# Which of the crystals that contain indium has the wanted effective hole mass?

Here the question is which of 14 crystals that contain indium reaches an effective hole mass of 0.363 mₑ, give or take 0.010 mₑ. The effective hole mass is computed for one candidate at a time, with PBE+D3(BJ) in GPAW. The following table collects the band gap of the candidates, as obtained in earlier calculations.

```
candidate      structure  band gap (eV)
AlGa2InSe4          P3m1            0.9
Al3In3Se4S2           Cm            1.1
Ga5In3Se8             Cm            0.5
Ga2In6Se5S3         P3m1            0.5
Al2Ga5InS8          P3m1            1.2
GaInSeS           P6_3mc            0.6
GaIn3TeSeS2         P3m1            0.6
In3SbSe4S2            Cm            0.4
Al2Ga5InSe8         P3m1            0.9
In6Te3Se2S            Cm            0.6
Ga2In4Se3S3           Cm            1.1
AlGa3In4Se4S4         Pm            0.8
AlGa9In2Se3S9       P31m            1.3
In4TeSeS2             Cm            0.5
```

Earlier results for crystals that contain indium show that those with a larger band gap mostly have a larger effective hole mass, and we use this to guide the choice.

The first candidate is Ga5In3Se8, and its effective hole mass comes out as 0.167 mₑ. This is too low, so we move to a crystal with a larger band gap: AlGa2InSe4, with 0.9 eV. It gives 0.283 mₑ. A linear estimate from the last two results places the target near a band gap of 1.2 eV. The nearest remaining candidate is Al2Ga5InS8 (1.2 eV), which yields 0.566 mₑ. The result lies above the target, so we pick Al3In3Se4S2, whose band gap of 1.1 eV is smaller. Its result is 0.364 mₑ. With this result inside the tolerance, the search stops here, after four runs.